The question is which of 11 crystals of 5 elements has an effective hole mass of 0.96 mₑ, within 0.07 mₑ. The effective hole mass is calculated with PBE in SIESTA, one candidate at a time. All structures were first relaxed with PBEsol, and the properties were then calculated on those geometries.

Values of the band gap from earlier calculations are available for all candidates and are shown below.

| candidate | structure | band gap (eV) |
|---|---|---|
| Al3In3SbAs3P2 | P31m | 0.90 |
| HfSiGeSnO8 | C2 | 3.37 |
| YAl2Ga4InN8 | Pm | 1.57 |
| HfSiGeSnO8 | Imm2 | 1.83 |
| Y2ScAlGaN5 | Cm | 0.99 |
| Y2Sc4GaInN8 | Pm | 0.62 |
| Cs2Pb2IBr2Cl3 | Pmm2 | 1.60 |
| Mg4Si2GeSnN8 | P1 | 2.82 |
| Zn4Cd6Te3SeS6 | P1 | 1.04 |
| CsKScAgCl6 | P4/nmm | 3.21 |
| LaYTaNbO8 | P2 | 3.48 |

Among crystals of 5 elements, a larger band gap has generally gone together with a larger effective hole mass in earlier results, which helps to decide which candidate to try.

1. The calculation for Al3In3SbAs3P2, the first candidate, yields an effective hole mass of 0.18 mₑ.
2. As the result is too low, the search moves to a larger band gap and takes Cs2Pb2IBr2Cl3 (1.60 eV), which comes out at 0.20 mₑ.
3. To bring the result up, a crystal with a larger band gap is needed, and HfSiGeSnO8 (Imm2), with a band gap of 1.83 eV, gives 1.56 mₑ.

After three runs, the closest result remains that of HfSiGeSnO8 (Imm2), at 1.56 mₑ. The search rule and the values obtained so far indicate that the wanted crystal has a band gap between 1.60 eV and 1.83 eV, and as no untried candidate lies in that range, the search ends without a match.